Finding the biaxial strain in the (0001) plane that gives Y2GeSb2Te7 (P3m1) a chosen minimum direct gap

For Y2GeSb2Te7 (P3m1), the minimum direct gap is to be brought to 0.583 eV within 0.009 eV by choosing the biaxial strain in the (0001) plane. Runs use LDA in GPAW. Crystal structures were relaxed with rev-vdW-DF2 before these calculations. Calculations are limited to -3, -1.5, 0, +1.5 and +3 %.

Starting at −1.5 %, the value comes out at 0.604 eV.

Too high. The direction is not yet known, so a second run is made at 0 %. It gives 0.582 eV.

This is close enough, and the search ends.